This entry seeks a crystal with an effective hole mass of 1.256 mₑ, within 0.070 mₑ, among 11 crystals that contain silicon. Each candidate is calculated in turn with PBEsol, using the unnamed code.

The band gap of each candidate is known from earlier calculations and is listed below.

| candidate | band gap (eV) |
|---|---|
| ZnAlGaSiAs4 (I-4) | 1.149 |
| HfTiSi4N8 (Pm) | 1.937 |
| Mg3SiGe2P3N3 (P31m) | 1.417 |
| CaLa2SiO6 (R-3) | 4.220 |
| SiS2 (C222_1) | 2.495 |
| Ti2SiGeO8 (C2) | 4.095 |
| La2Ag2Si3O10 (I4/mmm) | 0.984 |
| HfSiSn2O8 (Cmmm) | 2.174 |
| K2Ag2SiGeO6 (C2) | 1.232 |
| Si7GeC8 (Pm) | 1.903 |
| ZnAg2SiSe4 (I-4) | 0.780 |

The choice is guided by earlier results for crystals that contain silicon, in which a larger band gap is mostly accompanied by a larger effective hole mass. Starting with ZnAlGaSiAs4, one obtains 0.172 mₑ. The value lies below the target, so HfSiSn2O8, whose band gap of 2.174 eV is larger, is calculated next, giving 1.808 mₑ. A straight line through the last two results puts the target at a band gap of about 1.828 eV. Of the candidates left, Si7GeC8 comes nearest (1.903 eV), and it gives 0.689 mₑ. A linear estimate from the last two results places the target near a band gap of 2.040 eV. The closest remaining candidate is HfTiSi4N8, at 1.937 eV, which yields 1.285 mₑ. With the target of 1.256 mₑ met within the tolerance, the search ends here, after four runs, with this crystal.